One candidate at a time, PBEsol calculations in VASP give the formation energy of 14 crystals that contain boron, with the aim of reaching -0.501 eV/atom within 0.060 eV/atom. The following table lists the volume per atom of each candidate, taken from earlier calculations.

\begin{tabular}{lr}
\hline
candidate & volume per atom (Å³) \\
\hline
GaInBP3 (P3m1) & 18.771 \\
Al2GaBP4 (P3m1) & 18.111 \\
FeCo2NiB2 (Cm) & 8.484 \\
AlGaB2N4 (P-42m) & 8.200 \\
In4BAs2P3 (R3m) & 23.735 \\
InAgAuBSe4 (I-4) & 22.727 \\
Li3Nb2Ir3B (R3m) & 12.874 \\
HgSnB2C (Pmn2\_1) & 15.574 \\
MnFe2NiB4 (Pm) & 7.808 \\
AlGaB2Sb4 (Pmm2) & 23.079 \\
ScInB2O6 (R-3) & 10.237 \\
B4AsP3 (P-43m) & 12.042 \\
LaCo2B2 (I4/mmm) & 12.808 \\
AlB3AsP3 (P3m1) & 14.041 \\
\hline
\end{tabular}

The search is guided by earlier results for crystals that contain boron, in which those with a larger volume per atom mostly also have a higher formation energy.

For the first candidate, Li3Nb2Ir3B, the calculated formation energy is -0.140 eV/atom. The result is too high. Turning to a smaller volume per atom, the next candidate is ScInB2O6 (10.237 Å³), which gives -2.625 eV/atom. The last two results, joined by a straight line, point to a volume per atom of about 12.491 Å³. Running LaCo2B2 (12.808 Å³), the nearest remaining, gives -0.517 eV/atom. The crystal therefore meets the condition, and no further candidates need to be checked.